## A target Young's modulus among crystals of two elements

Calculations with LAK in VASP are run on one candidate at a time to find which of 10 crystals of two elements has a Young's modulus of 317.7 GPa, within 10.0 GPa.

Earlier calculations give the following volume per atom for each candidate.

| candidate | structure | volume per atom (Å³) |
|---|---|---|
| Mg3Pd | Cu3Au type | 18.613 |
| GaP | zinc blende | 20.999 |
| SnC | zinc blende | 16.583 |
| FeSi | CsCl type | 10.337 |
| WO3 | P4/nmm | 14.235 |
| HgS | zinc blende | 27.635 |
| FeSi | P2_13 | 10.913 |
| GaN | rock salt | 9.606 |
| BAs | zinc blende | 14.082 |
| AlSb | wurtzite | 30.779 |

Earlier results suggest that, within crystals of two elements, the Young's modulus is mostly lower where the volume per atom is larger. This informs the next choice.

Starting with HgS, the calculated Young's modulus is 41.2 GPa. Too low, so the search moves to a smaller volume per atom and takes FeSi (CsCl type), with 10.337 Å³. The result is 321.4 GPa. That matches the target of 317.7 GPa within the tolerance, so this is the crystal looked for, found after two runs.